At which biaxial strain in the (0001) plane does the band gap of Li3N (P6/mmm) reach 1.22 eV, within 0.01 eV? This is answered by calculations with LDA in SIESTA 5.4.2. Runs can be carried out at -2, -1, 0, +1 and +2 %, and at no other setting.

The first run, at 0 %, gives 1.18 eV. The value is below the target. Since a single point gives no direction, a second run follows at -1 %. It gives 1.16 eV. A straight line through the last two runs reaches the target at about +2.0 %. The nearest available setting is +2 %, which gives 1.22 eV. Since this value is within the tolerance, no further run is needed. In total, the search took three runs.